The aim is to find, among 10 crystals that contain titanium, one whose formation energy is -2.61 eV/atom to within 0.09 eV/atom. Each candidate is calculated in turn with vdW-DF-cx, using SIESTA. The table below lists the mean nearest-neighbour distance for each candidate, taken from earlier calculations.

```
candidate	structure	mean nearest-neighbour distance (Å)
TiO2	P2_1/c	1.92
Li2TiWO6	R3	1.89
TiCl4	P2/c	2.26
Ti4Te3Se3S2	P3m1	2.58
TiTa2Sn2Se10	P3m1	2.65
LiTiAlPd	F-43m	2.65
ZrTiH2	Pm	1.91
TiSnF8	Cmmm	1.89
ZrTi3Si3Ge	Pm	2.53
ZrTiPb2O6	R3m	2.10
```

To pick the next candidate, it helps that in earlier results for crystals that contain titanium, those with a larger mean nearest-neighbour distance mostly had a higher formation energy. First up is TiCl4, with a formation energy of -1.90 eV/atom. Being too high, this points towards a smaller mean nearest-neighbour distance. The candidate ZrTiPb2O6, with a mean nearest-neighbour distance of 2.10 Å, gives -2.64 eV/atom. This crystal meets the requirement, which finishes the search after two runs.